# Finding a crystal with the wanted maximum zone-centre phonon frequency without LO shift among crystals of space group R-3m

The question is which of 10 crystals of space group R-3m has a maximum zone-centre phonon frequency without LO shift of 333 cm⁻¹, within 20 cm⁻¹. I calculated candidates one at a time using PET-OMat-S in UPET.

For each candidate, the bulk modulus from earlier calculations is as follows.

| candidate | bulk modulus (GPa) |
|---|---|
| ScTlSe2 | 42.7 |
| HfNiSi4 | 132.4 |
| Hf3Mo2N5 | 268.2 |
| Sc4InN5 | 186.5 |
| Hf3Nb2N5 | 262.3 |
| FeCoSi4 | 130.8 |
| Li4InAgPb2 | 33.8 |
| Hf2SiC | 159.9 |
| Sc2AlInN4 | 195.1 |
| Zn2TeSe | 66.9 |

I chose the next candidate using a trend from earlier results for crystals of space group R-3m: where the bulk modulus is higher, the maximum zone-centre phonon frequency without LO shift is mostly higher as well. First candidate: ScTlSe2, with 252 cm⁻¹. Since the result is below the target, I picked Zn2TeSe, with a higher bulk modulus of 66.9 GPa. Its result is 157 cm⁻¹. Zn2TeSe broke the rule of thumb, moving away from the target, so bulk modulus is only a rough guide. The search continued. Since the result is below the target, I picked Hf2SiC, with a higher bulk modulus of 159.9 GPa. Its result is 565 cm⁻¹. From a linear estimate over the last two runs, the bulk modulus should be about 107.0 GPa. The closest remaining candidate is FeCoSi4 at 130.8 GPa, which gives 333 cm⁻¹. This crystal fits the target within the tolerance, and I stopped the search after four runs.